This protocol describes a search for the biaxial strain in the (0001) plane at which the band gap of ScInO3 (R32) equals 5.054 eV within 0.020 eV. All runs use PBE0 in VASP 6.6.1. All structures come from a preceding relaxation carried out with r2SCAN. Keep in mind that calculations are possible at -1, 0, +1 and +2 % and at no other settings.

The starting point is 0 %, with a result of 5.206 eV.

The value is above the target. A single run does not show the direction, so we try +2 % next and obtain 4.903 eV.

Drawing a straight line through the last two results, we expect the target near +1.0 %. The closest setting we can use is +1 %. It gives 5.060 eV.

That is close enough to the target, and no further run is needed.